## Finding the biaxial strain in the (0001) plane that gives LiC6 (P6/mmm) a chosen mean nearest-neighbour distance

The aim is to find the biaxial strain in the (0001) plane that brings the mean nearest-neighbour distance of LiC6 (P6/mmm) to 1.6058 Å within 0.0040 Å. We calculate this with GFN1-xTB in tblite 0.8.0. We compute this quantity only at -3, -1.5, 0, +1.5 and +3 %.

Starting at -3 %, we obtain a value of 1.5298 Å. With the current value too low, we turn to 0 %, because stretching a crystal usually moves its atoms apart. This run yields 1.5682 Å. A straight line through the last two runs reaches the target at about +2.9 %. The nearest available setting, +3 %, gives 1.6063 Å. The result meets the tolerance, and no further runs are needed.